## Finding the biaxial strain in the (001) plane that gives C (diamond) its target maximum zone-centre phonon frequency without LO shift

This part of the work searches over biaxial strain in the (001) plane for C (diamond) until its maximum zone-centre phonon frequency without LO shift matches 1317 cm⁻¹ to within 5 cm⁻¹, using PBE+D3(BJ) calculations in Quantum ESPRESSO. Only -2, -1, 0, +1 and +2 % are open to us as settings for the runs.

At 0 %, the starting point, the result is 1306 cm⁻¹. This falls short of the target, and a single run gives no direction, so we added a run at +2 %. The result is 1273 cm⁻¹. A linear estimate from the last two runs points to about -0.7 %. The nearest available setting is -1 %, and it gives 1332 cm⁻¹. Between the neighbouring settings -1 % and 0 % lies the target of 1317 cm⁻¹, and neither result lands within the tolerance. The nearest is 0 % at 1306 cm⁻¹. For reference, a straight line through both results hits 1317 cm⁻¹ at about -0.4 %.